Using the unnamed code and r2SCAN, the formation energy of 12 crystals of space group C2/m is calculated candidate by candidate until one reaches −0.61 eV/atom within 0.10 eV/atom.

Earlier calculations give the following values of mean nearest-neighbour distance for the candidates.

```json
[
  {"candidate": "Cs2LiGaH4F2", "mean nearest-neighbour distance (Å)": 2.0510},
  {"candidate": "NaAu7O4", "mean nearest-neighbour distance (Å)": 2.0436},
  {"candidate": "Cs2InCuO2", "mean nearest-neighbour distance (Å)": 2.3091},
  {"candidate": "Ti3Pb2O8", "mean nearest-neighbour distance (Å)": 1.9978},
  {"candidate": "Ca2Nb2O7", "mean nearest-neighbour distance (Å)": 1.9365},
  {"candidate": "NiCu5", "mean nearest-neighbour distance (Å)": 2.4992},
  {"candidate": "Na2Cu4S3", "mean nearest-neighbour distance (Å)": 2.4024},
  {"candidate": "CsAg3S2", "mean nearest-neighbour distance (Å)": 2.6858},
  {"candidate": "Al5Ag", "mean nearest-neighbour distance (Å)": 2.8251},
  {"candidate": "Co3IrSi8", "mean nearest-neighbour distance (Å)": 2.3045},
  {"candidate": "MgSn2Pb3Te6", "mean nearest-neighbour distance (Å)": 3.1250},
  {"candidate": "Sc4In3N7", "mean nearest-neighbour distance (Å)": 2.2376}
]
```

Earlier results for crystals of space group C2/m show that those with a larger mean nearest-neighbour distance mostly have a higher formation energy. This guides the choice of the next candidate.

A first calculation on Ti3Pb2O8 returns −2.71 eV/atom.

Too low, then. Next is CsAg3S2, whose mean nearest-neighbour distance of 2.6858 Å is larger, and it yields −0.53 eV/atom.

With this crystal the search ends after two runs.